### Finding the biaxial strain in the (001) plane that gives HC5SIO (P2_1/c) a target minimum direct gap

This section searches for the biaxial strain in the (001) plane at which HC5SIO (P2_1/c) has a minimum direct gap of 3.36 eV, within 0.01 eV. The runs use G0W0@r2SCAN in VASP. For the crystal structures, a prior relaxation with HSE06+D3 was used. The data set covers -0.8, 0, +0.8 and +1.6 % and no intermediate settings.

At 0 %, the starting run gives 3.31 eV.

Too low so far. A single point cannot tell which way the value moves, so another run is made at -0.8 %, giving 3.28 eV.

A linear estimate from the previous two runs gives about +1.33 %. Next comes +1.6 %, the nearest available setting, with 3.41 eV.

Following a straight line through the last two points, the target should be reached near +0.68 %. At +0.8 %, the closest available setting, the result is 3.36 eV.

Since this lies within the tolerance of the target, no further runs are needed.